For MoP (WC type), the aim is to locate the pressure at which the phonon-limited resistivity at 300 K equals 9.35 μΩ cm within 0.04 μΩ cm. The runs below were done with PBEsol in the unnamed code. For this question the available runs cover 0, 2, 4 and 6 GPa only.

The opening run is made at 0 GPa and comes out at 10.18 μΩ cm. Too high at the extreme setting, so the next run moves inward. At 2 GPa the result is 9.89 μΩ cm. A straight line through the last two runs reaches the target at about 5.7 GPa. The nearest available setting is 6 GPa, which gives 9.37 μΩ cm. The value is close enough to the target of 9.35 μΩ cm, which ends the search after three runs.

The following table gathers all of these runs in the order in which they were carried out.

```
pressure (GPa)  resistivity from phonons at 300 K (μΩ cm)
0                                                   10.18
2                                                    9.89
6                                                    9.37
```